Which biaxial strain in the (0001) plane gives NiRu (P3m1) a strain normal to the plane of −0.44 %, within 0.09 %? Runs with PBE in VASP 6.6.1 settle this. Only -1.6, -0.8, +0.8 and +1.6 % may be used as settings for the runs.

A first calculation at −1.6 % yields 0.96 %. The value so far is too high. Since a crystal that is stretched in a plane usually gets thinner across it, the next setting to try is +0.8 %, which gives −0.46 %.

This is within the tolerance of the target, so the search ends here. Interpolation between the runs puts the exact value of −0.44 % at about +0.766 %.